The target was a band gap of 2.497 eV, within 0.030 eV, for K2PtH4 (I4/mmm), to be reached by choosing the thickness of a film with (100) faces. The calculations were done with PBEsol in GPAW 26.7.0. No runs were possible at settings other than 5.7, 8.5, 11.4 and 14.2 Å.

The first run, at 14.2 Å, gave 2.423 eV.

Starting from an extreme setting gave a value that was too low. With every remaining setting on one side, 8.5 Å was tried next, and the result was 2.631 eV.

The runs at 8.5 Å and 14.2 Å bracketed the target. A run at 11.4 Å, between the two, gave 2.515 eV.

This met the target within the tolerance. In all, three runs were made.